Task: find the strain along [001] under uniaxial stress at which the minimum direct gap of TaVMoO8 (Cm) reaches 1.847 eV, within 0.001 eV. Calculations with r2SCAN in VASP 6.6.1 answer this. Only the following settings are available for runs: -2, -1, 0, +1 and +2 %.

The search begins at 0 %, with a result of 1.858 eV. This is too high, and one run does not show which direction lowers it. A second run at −2 % gives 1.925 eV. The last step went the wrong way. The next run, on the other side at +1 %, gives 1.847 eV. That meets the target within the tolerance. The search stops here after three runs.